# Searching crystals of three elements for a wanted elastic constant C13

The task is to find which of 10 crystals of three elements has an elastic constant C13 of 87.71 GPa, within 3.00 GPa. For this, the elastic constant C13 of one candidate after another is calculated with MACE-MPA-0+D3(BJ), using MACE.

The volume per atom of each candidate is known from earlier calculations and is listed in the following table.

| candidate | structure | volume per atom (Å³) |
|---|---|---|
| ZnSn7O8 | I4mm | 17.7 |
| ZrTi2S6 | P-3m1 | 20.1 |
| Bi2TeSe | P3m1 | 31.7 |
| YSiTe3 | P-31m | 32.0 |
| BiSbI6 | P312 | 41.6 |
| YAl3O6 | R3 | 9.7 |
| MgAsSe3 | R-3 | 24.3 |
| AlBN2 | P3m1 | 8.1 |
| ScBi3O6 | R3 | 15.2 |
| LiTaO3 | R3c | 10.6 |

Among crystals of three elements, a larger volume per atom has mostly been found together with a lower elastic constant C13 in earlier results. The search is guided by this rule.

To begin with, the elastic constant C13 of ZnSn7O8 is calculated. It is 35.70 GPa. A smaller volume per atom should bring the value up, so AlBN2 is chosen, with 8.1 Å³. Its result is 89.36 GPa. This crystal is therefore the one that was looked for, and the search is complete.